Using the unnamed code at the PBEsol level, I search for the thickness of a film with (100) faces that brings the surface energy of LaFeSi (P4/nmm) to 1.54 J/m², with a tolerance of 0.01 J/m². Only the settings 4, 6.1, 8.1 and 10.1 Å could be computed, so the answer has to be chosen from among them.

I begin at 10.1 Å, where I find 1.56 J/m². I began at an extreme of the setting range and obtained a value above the target. That left settings on one side only, and I continued with 8.1 Å, which yielded 1.54 J/m². This is close enough to 1.54 J/m² to meet the tolerance, and I stopped there.